The goal is to find, among 12 crystals of space group Pm-3, a crystal whose lattice parameter a is 4.8260 Å to within 0.0100 Å. The lattice parameter a was computed with HSE06 in the unnamed plane-wave code, candidate by candidate.

These are the candidates, along with their mean atomic mass, which is already known:

| candidate | mean atomic mass (u) |
|---|---|
| V6SnPb | 78.9 |
| V6CoRh | 58.4 |
| Ta6AlNi | 146.4 |
| V6SnSb | 68.3 |
| RhIrW6 | 174.8 |
| Ta6RhIr | 172.6 |
| Nb6CoRh | 89.9 |
| V6SiSn | 56.6 |
| V6AlSn | 56.4 |
| Ti6AlNi | 46.6 |
| V6GeSn | 62.1 |
| RhIrMo6 | 108.9 |

What helps here is that, in earlier results for crystals of space group Pm-3, a higher mean atomic mass has mostly come with a larger lattice parameter a. So the mean atomic mass can guide which one to check.

RhIrMo6 comes first, at 4.9350 Å. That's too high, so next is a crystal with a lower mean atomic mass: V6SnPb, at 78.9 u. It gives 4.9367 Å. V6SnPb went in the opposite direction to what the mean atomic mass suggested, so the mean atomic mass is only a rough guide. Since the result is above the target, I picked a crystal with a lower mean atomic mass, V6AlSn with 56.4 u, and got 4.8327 Å. It's within the tolerance, so this is the one. Total: three runs.